Target: a lattice parameter c of 6.02 Å within 0.04 Å for Al2HgS4 (P-42m). Variable: share of S replaced by Cl. Calculations: PET-OMat-S, UPET. Given: calculations can be carried out at 0, 6.25, 12.5 and 25 % and at no intermediate or further setting.

At 12.5 %, the first run gives 6.47 Å. The value is too high. One run does not give the direction, so a second run follows at 6.25 %: 6.00 Å. The result lies within the tolerance around the target 6.02 Å. The search stops after two runs.